Which of 10 crystals that contain barium has an elastic constant C33 of 67.1 GPa, within 9.0 GPa? The elastic constant C33 is calculated for one candidate at a time, with PBEsol in VASP 6.6.1.

Earlier calculations report the formation energy for all candidates. The values are collected in the following table.

| candidate | structure | formation energy (eV/atom) |
|---|---|---|
| Ba2TaVO6 | P4/mmm | -2.94 |
| BaCdPt | P-6m2 | -0.52 |
| BaPdAs | P-6m2 | -0.95 |
| Ba2HfTiO6 | P4/mmm | -3.34 |
| BaPd2GeP | P4mm | -0.72 |
| Ba2ZrO4 | I4/mmm | -3.18 |
| BaLi4P2 | I4_1/amd | -0.67 |
| BaSrF4 | P4/nmm | -3.93 |
| BaLiSb | P-6m2 | -0.92 |
| BaPb2S3 | P-3m1 | -1.05 |

We choose candidates using a trend in earlier results for crystals that contain barium. In these, the elastic constant C33 is mostly lower when the formation energy is higher.

First, Ba2ZrO4 is calculated. The result is 203.2 GPa. The value exceeds the target. BaPb2S3, whose formation energy is higher at -1.05 eV/atom, is calculated next. It gives 79.8 GPa. Joining the last two results by a straight line points to a formation energy near -0.83 eV/atom. BaLiSb is nearest among those left, with -0.92 eV/atom, and gives 64.2 GPa. This is the crystal we were looking for. No more candidates are needed.